### Biaxial strain in the (001) plane and the volume per atom of Al8SbAs7 (Pm)

In this example, runs with PBEsol in GPAW 26.7.0 are made at different settings of biaxial strain in the (001) plane until the volume per atom of Al8SbAs7 (Pm) lies within 0.040 Å³ of 23.925 Å³. The setting can take only the values -1, 0, +1 and +2 %, and each run uses one of these.

At −1 %, the starting point, the result is 23.388 Å³.

The value so far is too low. Since stretching a crystal usually gives it more volume, the next setting is +1 %, which gives 23.934 Å³. This is within the tolerance, so the search ends.